### Finding the pressure at which Sc4S3O3 (P2/m) reaches a target mean nearest-neighbour distance

At which pressure does the mean nearest-neighbour distance of Sc4S3O3 (P2/m) reach 2.215 Å, within 0.002 Å? I answer this with r2SCAN calculations in the unnamed code. I can run calculations only at the following settings: 0, 4, 8 and 12 GPa.

At 0 GPa, the result is 2.247 Å. Result so far: too high. It is known that pressure usually brings the atoms closer together, which points to 8 GPa. That run gives 2.214 Å. The value is close enough to 2.215 Å, so I end the search after two runs. By interpolation, the setting for exactly 2.215 Å is about 7.76 GPa.